We have 13 crystals of space group I-4m2 that contain boron. We want one with a formation energy of -0.362 eV/atom, give or take 0.020 eV/atom. Each candidate is calculated separately with PET-OMat-S in UPET 0.3.1.

Here is the mean nearest-neighbour distance of each candidate. We know these from earlier calculations.

```
candidate  mean nearest-neighbour distance (Å)
MnCoB2                                  1.9614
CoPtB2                                  2.0050
B3Sb2As                                 2.2040
Ga2BP3                                  2.2118
AlB2N3                                  1.6531
FeCoB2                                  1.9551
Ga2BAsP2                                2.2414
CoPdB2                                  1.9885
In2BAsP2                                2.3562
Al2BAsP2                                2.2451
Al2BP3                                  2.2147
In2BSb2As                               2.5335
YCoAgB2                                 2.1904
```

Earlier results give us a hint for crystals of space group I-4m2 that contain boron. Those with a larger mean nearest-neighbour distance mostly have a higher formation energy as well. We let this guide the choice.

We start with CoPtB2. The result is -0.071 eV/atom. Above target. We go to FeCoB2, with its smaller mean nearest-neighbour distance of 1.9551 Å, and get -0.368 eV/atom. That result falls inside the tolerance. The search ends here with this crystal, after two runs.